Selection of a crystal of prescribed minimum direct gap from crystals of space group Cm

Sequential r2SCAN calculations in the unnamed code are used to identify, among 12 crystals of space group Cm, a crystal with a minimum direct gap of 0.743 eV within 0.100 eV.

The formation energy of the candidates, known from previous calculations, is listed below.

| candidate | formation energy (eV/atom) |
|---|---|
| CdCu2SiTe3Se | −0.2813 |
| Mg3Al2SnO8 | −2.8255 |
| Ga3In4AsP6 | −0.4147 |
| Al2GaInSbAs3 | −0.4300 |
| In6As5P | −0.3856 |
| AlInBAs3 | −0.2116 |
| Ga2In2Te5S | −0.4527 |
| CuAg2C3S3N3 | 0.1687 |
| Y4AlGaN6 | −1.4563 |
| GaAlN2 | −1.1381 |
| Al2SiGeO7 | −2.7704 |
| Zn3CdSe4 | −0.8051 |

For crystals of space group Cm, a smaller minimum direct gap is mostly found together with a higher formation energy, according to earlier results. Candidates are chosen accordingly. Initial candidate: Zn3CdSe4, with 1.549 eV. The next candidate, CdCu2SiTe3Se, has a higher formation energy of −0.2813 eV/atom, chosen because the last result was too high. Its result is 0.659 eV. The crystal therefore matches the target of 0.743 eV within tolerance, after two runs.